Aim: among 11 silicon vacancies in crystals that contain silicon, find one with a defect formation energy of 1.759 eV (tolerance 0.200 eV). Each candidate is calculated in turn with MACE-MPA-0, using MACE. Outward shift of the neighbours for each candidate, from earlier calculations:

```
candidate   crystal structure                                                                               defect  mean outward shift of neighbours (Å)
SiC                    Cmc2_1  Si vacancy (site 1 of 2), +2% biaxial strain in the (11-20) plane, cell of 31 atoms                                   0.2
MoSiC2                  P-4m2                                                         Si vacancy, cell of 31 atoms                                   0.4
TiSiC2                     Cm                                           Si vacancy (site 4 of 5), cell of 39 atoms                                   0.7
Si5Ge                    P3m1                                          Si vacancy (site 9 of 10), cell of 47 atoms                                   0.1
SiGe3                      Cm                                           Si vacancy (site 1 of 3), cell of 35 atoms                                  -0.2
ThLaPt4Si4               Cmmm                                           Si vacancy (site 2 of 2), cell of 29 atoms                                   0.0
NbInSi2O8               I-4m2                                           Si vacancy (site 2 of 2), cell of 35 atoms                                   0.1
Si2Ge3Sn                I-4m2                                                         Si vacancy, cell of 29 atoms                                  -0.3
ZrTaNb2Si8               C222                           Si vacancy (next to 3 Nb, 9 Si and 2 Zr), cell of 35 atoms                                   0.0
LaSi2                I4_1/amd                                                         Si vacancy, cell of 29 atoms                                  -0.1
Si2GeSn                 P-4m2                Si vacancy, +2.4% biaxial strain in the (001) plane, cell of 31 atoms                                  -0.2
```

Guide for the search: among silicon vacancies in crystals that contain silicon, the outward shift of the neighbours and the defect formation energy have mostly risen together in earlier results, a larger outward shift of the neighbours going with a higher defect formation energy.

Started with the Si vacancy in TiSiC2. Its defect formation energy comes out at 4.242 eV. Too high, so next a crystal with a smaller outward shift of the neighbours: the Si vacancy in SiC (outward shift of the neighbours 0.2 Å), which gives 5.575 eV. The result for the Si vacancy in SiC runs counter to the rule and away from the target, which shows the outward shift of the neighbours is not all that matters. The search goes on. Going to a smaller outward shift of the neighbours because the value is too high: the Si vacancy in LaSi2, outward shift of the neighbours -0.1 Å, result -0.697 eV. That is below the target. Moved to a larger outward shift of the neighbours with the Si vacancy in Si5Ge, at 0.1 Å. Result: 2.850 eV. Result above target. Next candidate the Si vacancy in ThLaPt4Si4, whose outward shift of the neighbours of 0.0 Å is smaller. It gives 1.946 eV. This crystal meets the target of 1.759 eV. Search ended after five runs.